### Share of Ba replaced by Sr as a control on the volume per atom of BaPtSb (P-6m2)

Goal: a volume per atom of 28.1 Å³ for BaPtSb (P-6m2), within 0.1 Å³, by choice of share of Ba replaced by Sr. The runs are done with PET-MAD-S 1.6 in UPET. The choice of settings is limited to 0, 33.3, 66.7 and 100 %.

The search begins at 100 %, with a result of 26.9 Å³.

The first result, taken at an end of the range, was too low. This leaves only one direction open. Running with 66.7 % gives 28.1 Å³. The target is reached at 66.7 %, with 28.1 Å³. This took two runs.